Finding a crystal with a given formation energy among crystals that contain selenium

Exercise: which of 10 crystals that contain selenium has a formation energy of -2.0837 eV/atom, within 0.0800 eV/atom? The formation energy is calculated with PBE in CP2K, one candidate at a time.

The mean atomic mass of each candidate is already known. It is listed below.

| candidate | structure | mean atomic mass (u) |
|---|---|---|
| ZnSn2SeS2 | P3m1 | 74 |
| Y4TeSeO4 | Cmmm | 63 |
| PdSe | NiAs type | 93 |
| ZrHfTiSe6 | P3m1 | 88 |
| SnBi2SeS2 | Immm | 113 |
| LaAlSe3 | R3c | 81 |
| BiSb3Te4Se2 | Pm | 124 |
| Ga2CdSe4 | I-4 | 81 |
| CsInTeSe | Pmm2 | 114 |
| Mn2TeSe | P4/mmm | 79 |

Earlier results for crystals that contain selenium show that those with a higher mean atomic mass mostly have a higher formation energy. We use this to choose the next candidate.

1. First we calculate PdSe. This gives -0.2314 eV/atom.
2. The value exceeds the target. Next is Y4TeSeO4, with a lower mean atomic mass, namely 63 u. The calculation gives -3.0145 eV/atom.
3. A straight line through the last two results puts the target at a mean atomic mass of about 73 u. Of the crystals left, ZnSn2SeS2 comes nearest, with 74 u. It gives -0.4232 eV/atom.

After three runs, the search ends without a match for -2.0837 eV/atom. The mean atomic mass we need lies between 63 u and 74 u. This follows from the results and the rule that guided the search. No untried candidate lies in that window. The closest value we found was -3.0145 eV/atom, for Y4TeSeO4.